Our task is to find, among 11 crystals with the zinc-blende structure, a crystal whose band gap equals 3.3 eV within 0.1 eV. Calculations with r2SCAN+rVV10 in VASP are carried out for one candidate at a time. The crystal structures used here had previously been relaxed with r2SCAN.

We have at our disposal the mean atomic mass of each candidate, listed in the table below.

| candidate | mean atomic mass (u) |
|---|---|
| ZnS | 48.7 |
| HgSe | 139.8 |
| BN | 12.4 |
| GaSb | 95.7 |
| SiC | 20.0 |
| SnC | 65.4 |
| MgSe | 51.6 |
| TaC | 96.5 |
| RhGe | 87.8 |
| BP | 20.9 |
| HgS | 116.3 |

For crystals with the zinc-blende structure, earlier results indicate that the band gap is mostly smaller where the mean atomic mass is higher. The choice of candidate is guided accordingly.

The first candidate is BN. Its band gap comes out as 4.9 eV.

The result exceeds the target. We therefore turn to MgSe, whose mean atomic mass is higher at 51.6 u, and obtain 3.3 eV.

The value is within the tolerance of the target, and this crystal is the one sought.